At which pressure does the mean nearest-neighbour distance of Sr2TiRuO6 (P4/mmm) reach 2.13 Å, within 0.01 Å? This is answered by calculations with MACE-MPA-0 in MACE 0.3.16. The setting can take only the values 0, 5, 10 and 20 GPa, and each run uses one of these.

The first run, at 5 GPa, gives 2.11 Å. The value so far is too low. Since pressure usually brings the atoms closer together, the next setting is 0 GPa, which gives 2.13 Å. This agrees with the target of 2.13 Å to within the tolerance, which ends the search after two runs.